The question is at which biaxial strain in the (0001) plane the volume per atom of ZrNbCN (R3m) reaches 12.04 Å³, within 0.02 Å³, and PET-OMat-S calculations in UPET are used to find it. Keep in mind that the available settings are limited to -1, 0, +1 and +2 %.

A first calculation at 0 % comes out at 11.87 Å³.
The value so far is too low, and since stretching a crystal usually gives it more volume, the next setting to try is +1 %, which gives 12.03 Å³.
That meets the target within the tolerance, so we can stop here.